### Share of C replaced by Si as a means to set the formation energy of CN (Pnnm)

The question is at which share of C replaced by Si the formation energy of CN (Pnnm) reaches −0.91 eV/atom, within 0.07 eV/atom. Calculations with RPA@r2SCAN in VASP answer it. The geometry of each crystal was relaxed beforehand, using r2SCAN. Runs are available only at 0, 25, 50, 75 and 100 %.

Starting at 0 %, the value is 0.45 eV/atom. Too high a result at the end of the range leaves only one direction open. The first run gave such a result. The next run therefore uses 50 %. It yields 0.02 eV/atom.

The target is not yet reached, though the step went the right way. The next run at 75 % gives −0.39 eV/atom. The direction was right, but the step was too small. A run further on, at 100 %, gives −0.91 eV/atom. With this, the target is reached. Four runs were needed in total.